The question is which of 10 crystals of space group P4mm that contain platinum has a density of 11.26 g/cm³, within 0.10 g/cm³. The density was calculated for one candidate at a time, with PBEsol in VASP.

For guidance, the table gives the known mean atomic mass of every candidate.

| candidate | mean atomic mass (u) |
|---|---|
| Fe3NiPtRu | 87.06 |
| Fe3CoNiPt | 80.04 |
| Fe5Co3NiPt | 70.98 |
| MnNi3PdPt3 | 115.33 |
| NbAlPtRu | 104.01 |
| ZrTaZnPt | 133.16 |
| TiFeNiPt | 89.37 |
| CuPtRuMo9 | 101.94 |
| Cu2Hg3Pt3 | 164.26 |
| FeCo2Ni2Pt3 | 109.54 |

Among crystals of space group P4mm that contain platinum, a higher mean atomic mass has generally gone together with a higher density in earlier results. The selection here is guided accordingly.

The first candidate is CuPtRuMo9, with a calculated density of 11.44 g/cm³. The value is too high. Moving to a lower mean atomic mass, the next candidate was TiFeNiPt, with 89.37 u, and it gave 11.29 g/cm³. This is the crystal in question, and the search ends after two runs.